This search looks for the biaxial strain in the (100) plane at which the density of AlAgTe2 (I-42d) equals 5.144 g/cm³, with a tolerance of 0.010 g/cm³. The calculations are done with HSE06 in VASP. Results can be obtained at -3, -1.5, 0, +1.5 and +3 %, but not at intermediate settings.

A first calculation at 0 % yields 5.260 g/cm³. So far the result is too high. It is known that stretching a crystal usually lowers its density. The search therefore moves to +3 %, which gives 5.145 g/cm³. This meets the tolerance. The search is complete.